Among 11 cadmium-doped crystals, we seek one with a substitution energy of 5.71 eV ± 0.20 eV, computing candidates in turn with LDA using CP2K. Each candidate's distance to the site's neighbours, taken from earlier calculations, is listed in the table.

```
candidate   crystal structure                      defect  mean distance to neighbours (Å)
GaIn2SeS3                P3m1  Cd-doped, cell of 28 atoms                             2.67
AlSb                     Pa-3  Cd-doped, cell of 32 atoms                             2.78
AlF3                     R-3c  Cd-doped, cell of 32 atoms                             2.09
GaTe                 P6_3/mmc  Cd-doped, cell of 32 atoms                             2.69
AlGa2SbAs2               P3m1  Cd-doped, cell of 24 atoms                             2.60
AlAgTe2                 I-42d  Cd-doped, cell of 32 atoms                             2.77
LaMgNi4                 F-43m  Cd-doped, cell of 24 atoms                             2.93
GaInSb2                  P3m1  Cd-doped, cell of 36 atoms                             2.73
GeSb2Te4                 R-3m  Cd-doped, cell of 28 atoms                             2.98
CaF2                 fluorite  Cd-doped, cell of 48 atoms                             2.32
ZnCu2GeS4               I-42m  Cd-doped, cell of 40 atoms                             2.49
```

The choice is guided by earlier results for cadmium-doped crystals: those with a larger distance to the site's neighbours mostly have a lower substitution energy. Cd-doped ZnCu2GeS4 is tried first, with a substitution energy of 0.60 eV. Too low. A smaller distance to the site's neighbours is needed, so Cd-doped AlF3 (distance to the site's neighbours 2.09 Å) is calculated, giving 9.94 eV. The linear estimate is a distance to the site's neighbours of about 2.27 Å. Cd-doped CaF2, whose distance to the site's neighbours is 2.32 Å, comes nearest and gives 5.69 eV. With this result, the crystal matching 5.71 eV is found.